I looked for an interlayer binding energy of 0.562 J/m², within 0.009 J/m², among 12 sheets that contain sulfur. Each candidate was calculated in turn, using rev-vdW-DF2 in VASP 6.6.1.

Earlier calculations give the layer spacing for each candidate:

```
candidate                            form  layer spacing (Å)
GeSb2Te3S            parallel, Te over Te             14.521
GaInS2             turned 180°, S over In              8.023
GaS          turned 180°, S over a hollow              7.712
WTeS                turned 180°, S over W              6.634
MgSiS3                parallel, S over Si              9.015
WS2                    parallel, S over S              6.807
SnBiSbS4            turned 180°, S over S             13.625
NbS2                   parallel, S over S              6.497
Ge2Sb2S5   turned 180°, S over a deeper S             15.526
GeSb2S4             turned 180°, S over S             13.590
TaS2               turned 180°, S over Ta              6.002
NiSO               turned 180°, O over Ni              4.631
```

The choice follows a trend seen for sheets that contain sulfur: where the layer spacing is larger, the interlayer binding energy is mostly lower.

1. First up was WTeS. The result was 0.386 J/m².
2. The value was too low, so the next candidate needed a smaller layer spacing. NiSO has 4.631 Å. Its result was 0.562 J/m².

This one fits, so I stopped here.